**Tuning the volume per atom of GaAlP2 (P3m1) by pressure**

The volume per atom of GaAlP2 (P3m1) is to reach 19.85 Å³, within 0.10 Å³, by a suitable choice of pressure. Calculations with LDA in VASP 6.6.1 find it. The search is restricted to 0, 5, 10 and 20 GPa, since no other settings can be run.

At 20 GPa, the first run gives 16.97 Å³. Because pressure lowers the volume per atom, a result that is too low calls for 5 GPa next. It gives 18.93 Å³. Drawing a straight line through the last two points puts the target near -2.0 GPa. We run the nearest setting, 0 GPa, and get 19.91 Å³. This is within the tolerance, and the search stops here, after three runs.

The complete sequence of runs is given in the table that follows.

\begin{tabular}{lr}
\hline
pressure (GPa) & volume per atom (Å³) \\
\hline
20 & 16.97 \\
5 & 18.93 \\
0 & 19.91 \\
\hline
\end{tabular}